The mean nearest-neighbour distance of KSeCN (Pbcm) depends on the thickness of a film with (010) faces. We seek the setting that gives 1.7481 Å, within 0.0020 Å, using calculations with PET-OMAD-S in UPET. Only the settings 6.7, 10, 13.4 and 16.7 Å may be used for runs. Intermediate values are not accessible.

We begin at 6.7 Å, which yields 1.7238 Å. The first run was placed at one end of the range of settings, and its result came out too low. Only settings on one side are left to try, so the search moves to 13.4 Å, which gives 1.7571 Å. The results at 6.7 Å and 13.4 Å lie on either side of the target, so we choose 10 Å, which lies between them. This gives 1.7493 Å. This agrees with the target within the tolerance, and the search concludes.